We look for the pressure that brings the volume per atom of SnPb2Se3 (I4/mmm) to 26.717 Å³, within 0.090 Å³, calculating each setting with PBEsol in VASP. We can only run the calculations at 0, 1, 2 and 4 GPa.

We start at 0 GPa and get 27.695 Å³.

The value so far is too high. Since pressure lowers the volume per atom, we move to 1 GPa, which gives 27.212 Å³.

The linear estimate from the last two runs puts the target near 2.0 GPa. We run at 2 GPa, the closest setting available, and get 26.771 Å³.

This is within the tolerance, so the search ends here.

The table below lists all runs described above, in the order in which they were made.

```
pressure (GPa)  volume per atom (Å³)
0                             27.695
1                             27.212
2                             26.771
```